Which of 13 crystals that contain hafnium has a volume per atom of 8.52 Å³, within 0.70 Å³? The candidates are calculated one by one with PBE in VASP. Prior to the search, the mean atomic mass of each candidate is known. These values are given below.

| candidate | structure | mean atomic mass (u) |
|---|---|---|
| HfIrB3 | P-6m2 | 80.63 |
| HfWS4 | P-43m | 81.76 |
| HfB5 | F-43m | 38.76 |
| NaHfIr2 | I4/mmm | 146.48 |
| Hf2O3 | P2_12_12 | 81.00 |
| HfMo | CsCl type | 137.22 |
| BaHf2O4 | Cmmm | 79.76 |
| HfAs3 | ReO3 type | 100.81 |
| Hf3Be | I4/mmm | 136.12 |
| HfSi2B4 | I4/mmm | 39.70 |
| HfTeSe5 | P4/mmm | 100.14 |
| HfMoTe5 | P4/mmm | 130.35 |
| Hf3NbO | P4/mmm | 128.88 |

Earlier results for crystals that contain hafnium show that those with a higher mean atomic mass mostly have a larger volume per atom. This guides the choice of candidates.

1. For Hf3NbO, the first candidate, the calculated volume per atom is 17.25 Å³.
2. As the value exceeds the target, the next candidate is chosen with a lower mean atomic mass. This is HfWS4 (81.76 u), which yields 25.35 Å³.
3. The result for HfWS4 moved away from the target, contrary to the rule of thumb, so the mean atomic mass is evidently not the only factor. The search continues. As the value exceeds the target, the next candidate is chosen with a lower mean atomic mass. This is HfB5 (38.76 u), which yields 8.73 Å³.

This crystal is therefore the one sought, and the search ends.